At which biaxial strain in the (001) plane does the mean nearest-neighbour distance of MgZnSi2N4 (Pc) come to 1.8220 Å, to within 0.0008 Å? This question is addressed through PET-MAD-S 1.6+D3(BJ) calculations carried out in UPET. Only the settings -1, 0, +1 and +2 % are open to calculation in the present work.

The initial run was made at 0 % and produced 1.8127 Å. The value obtained so far is too low. Since stretching a crystal usually moves its atoms apart, the next run was made at +2 %, which gives 1.8225 Å. The tolerance is met, and the search is accordingly closed.